The formation energy is to be calculated with r2SCAN in VASP 6.6.1, one crystal at a time, until one of 10 crystals of space group I4/mmm is found with a value of -1.954 eV/atom, within 0.100 eV/atom.

Before the search starts, the mean nearest-neighbour distance of the candidates is already available from earlier calculations. The values are collected here.

\begin{tabular}{lr}
\hline
candidate & mean nearest-neighbour distance (Å) \\
\hline
Ta2Al3 & 2.822 \\
Ba3Ru2O7 & 2.196 \\
CsRbK2Nb4O12 & 2.184 \\
Y2MgO4 & 2.030 \\
CuF & 2.152 \\
ZrCd3 & 3.032 \\
Co3Ni2Si10 & 2.295 \\
Al3Mo & 2.669 \\
Ag2Se & 2.767 \\
Ba4Sb2O & 3.032 \\
\hline
\end{tabular}

Earlier results for crystals of space group I4/mmm show that those with a larger mean nearest-neighbour distance mostly have a higher formation energy. This guides the choice of the next candidate.

Candidate 1 is ZrCd3, giving -0.088 eV/atom. The value is too high, so the search turns to a smaller mean nearest-neighbour distance: Co3Ni2Si10, at 2.295 Å, gives -0.431 eV/atom. Because the last result exceeds the target, Y2MgO4 is taken next for its smaller mean nearest-neighbour distance of 2.030 Å. Its result is -3.464 eV/atom. Joining the last two results by a straight line gives a mean nearest-neighbour distance of roughly 2.162 Å for the target. The nearest candidate left is CuF (2.152 Å), and it gives -1.038 eV/atom. The search is concluded at this step. Given the rule that guided it and the values obtained, the mean nearest-neighbour distance sought lies between 2.030 Å and 2.152 Å. Among the candidates that have not been tried, there is none in this range. For comparison, the closest result was that of CuF, at -1.038 eV/atom, after four runs in total.